To find where the in-plane stress of ZrCd2 (I4/mmm) comes to 1.592 GPa, within 0.300 GPa, we vary the biaxial strain in the (001) plane and calculate each setting with PBEsol in VASP. Only the settings -3, -1.5, +1.5 and +3 % are available for calculation.

Starting at -1.5 %, we get -1.593 GPa. The current value is too low. It is known that more stretching needs more tensile stress, so the search shifts to +3 % and finds 2.908 GPa. Drawing a straight line through the two latest points puts the target near +1.7 %. At +1.5 %, the nearest setting we can use, the value is 1.486 GPa. This one is within the tolerance, and the search finishes.